Finding the biaxial strain in the (0001) plane that gives YHSe (P-6m2) a chosen maximum zone-centre phonon frequency without LO shift

Using VASP with PBE, we search for the biaxial strain in the (0001) plane at which the maximum zone-centre phonon frequency without LO shift of YHSe (P-6m2) equals 983 cm⁻¹ to within 3 cm⁻¹. For this question, results are available only for 0, +0.5, +1 and +1.5 %.

The first run, at 0 %, gives 1052 cm⁻¹. Too high at the first, end-of-range setting. That leaves settings on one side only. The next, +1 %, gives 1006 cm⁻¹. Fitting a straight line to the last two points, we expect the target at roughly +1.50 %. The closest available choice, +1.5 %, yields 984 cm⁻¹. With this, the target of 983 cm⁻¹ is met within the tolerance, and we stop.